For Cu2ZnSnSe4 (I-4), which biaxial strain in the (001) plane gives a density of 5.660 g/cm³, within 0.005 g/cm³? We answer this with calculations in UPET, using PET-OMat-S+D3(BJ). Calculations can be run only at the following settings: -1, 0, +1 and +2 %.

At 0 %, the starting point, the result is 5.692 g/cm³.

As things stand the result is too high. We know that stretching a crystal usually lowers its density, and this points towards +2 %. That setting gives 5.627 g/cm³.

From the last two runs, a linear estimate places the target near +1.0 %. The run at +1 %, the nearest available, yields 5.658 g/cm³.

This is within the tolerance of the target, and the search is complete.

For reference, the runs are gathered below in the sequence in which they were performed.

| strain (%) | density (g/cm³) |
|---|---|
| 0 | 5.692 |
| 2 | 5.627 |
| 1 | 5.658 |